At which share of Rh replaced by Au does the mean nearest-neighbour distance of MgRh (CsCl type) reach 2.70 Å, within 0.01 Å? We answer this with calculations using PBEsol in VASP. For this question, the runs are limited to 0, 25, 50, 75 and 100 %. Other settings cannot be computed here.

At 50 %, the first calculation gives 2.74 Å. We are above the target, and one run is not enough to know the direction. So the next run is at 25 %, and it gives 2.70 Å. Good, that lies within the tolerance of the target value. The search ends here.